# Finding the biaxial strain in the (001) plane at which HgZnTe2 (P-4m2) reaches a target mean nearest-neighbour distance

Calculations with PBEsol in Quantum ESPRESSO 7.5 are used to locate the biaxial strain in the (001) plane at which HgZnTe2 (P-4m2) has a mean nearest-neighbour distance of 2.6887 Å, within 0.0006 Å. Calculations are available only at 0, +0.5, +1 and +1.5 %.

At +1 %, the starting point, the value is 2.6960 Å. So far the value is too high. It is known that stretching a crystal usually moves its atoms apart. The next run accordingly used 0 % and obtained 2.6883 Å. This lies within the tolerance, and the search ends after two runs. An interpolation between the calculated points puts exactly 2.6887 Å at about +0.052 %.